Films that contain tin: locating a target surface energy

The task is to find a crystal with a surface energy of 1.24 J/m², within 0.04 J/m², among 11 films that contain tin. The surface energy of each candidate is computed separately with PBEsol in SIESTA 5.4.2.

Earlier calculations give the following values of mean nearest-neighbour distance for the candidates.

| candidate | crystal structure | film | mean nearest-neighbour distance (Å) |
|---|---|---|---|
| CoCuSn2(10-10) | P-3m1 | 10.3 Å | 2.5259 |
| In2Sn(010) | C2/m | 6.7 Å | 3.1424 |
| LiMgSn(110) | half-Heusler | 9.0 Å | 2.7774 |
| Li2AgSn(110) | F-43m | 7.0 Å | 2.7138 |
| BaSn(100) | Cmcm | 10.7 Å | 3.2146 |
| Cu3Sn(100) | Pmmn | 6.5 Å | 2.5962 |
| PtSn(11-20) | NiAs type | 4.1 Å | 2.7104 |
| Li3ZnSn(11-20) | R3m | 4.6 Å | 2.6690 |
| Cu2AuSn(001) | Cmcm | 8.8 Å | 2.6947 |
| AuSn4(001) | Ccce | 6.7 Å | 2.7233 |
| AgAu2Sn(010) | Cmcm | 10.2 Å | 2.8788 |

Earlier results for films that contain tin show that those with a larger mean nearest-neighbour distance mostly have a lower surface energy. This guides the choice of the next candidate.

We begin with In2Sn(010) and obtain 0.48 J/m². The result falls short of the target. We therefore choose Li3ZnSn(11-20), whose mean nearest-neighbour distance is smaller (2.6690 Å), and obtain 0.81 J/m². The result is below target, so a smaller mean nearest-neighbour distance is called for. CoCuSn2(10-10) has 2.5259 Å and comes out at 1.41 J/m². A linear estimate based on the last two runs points to a mean nearest-neighbour distance of about 2.5664 Å. Cu3Sn(100), at 2.5962 Å, is the nearest remaining choice and gives 1.38 J/m². After four runs, the interval for mean nearest-neighbour distance has narrowed to 2.5962 Å to 2.6690 Å. This follows from the results and from the rule used to choose each candidate. Since no untried candidate lies in the interval, no further run is made. The closest value found was 1.38 J/m², obtained for Cu3Sn(100).